I looked for the pressure at which SnO2 (rutile) has a bulk modulus of 198 GPa, allowing 2 GPa either way, using PBEsol in VASP 6.6.1. Runs are possible only at the following settings: 0, 1.5, 3 and 6 GPa.

The starting point was 0 GPa, where the result was 191 GPa. 1.5 GPa was tried next, because the first run, made at the end of the range of settings, gave a value that was too low and left candidates on one side only. It gave 198 GPa. At 1.5 GPa the value of 198 GPa meets the target of 198 GPa, and the search was complete after two runs.